### Finding the pressure at which TeSe5 (C2) reaches a target mean nearest-neighbour distance

At which pressure does TeSe5 (C2) attain a mean nearest-neighbour distance of 2.490 Å within 0.002 Å? I address this question with PBE in VASP 6.6.1. Calculations were feasible at 0, 1.5, 3 and 4.5 GPa and at no other setting.

The initial run at 0 GPa gives a value of 2.451 Å. I began at an extreme of the setting range and obtained a value below the target. That left settings on one side only, and I continued with 1.5 GPa, which yielded 2.476 Å. A linear estimate from the last two points gives about 2.3 GPa. I therefore run at 3 GPa, the nearest available setting, and get 2.489 Å. This matches the target of 2.490 Å within the tolerance, so I stopped the search after three runs.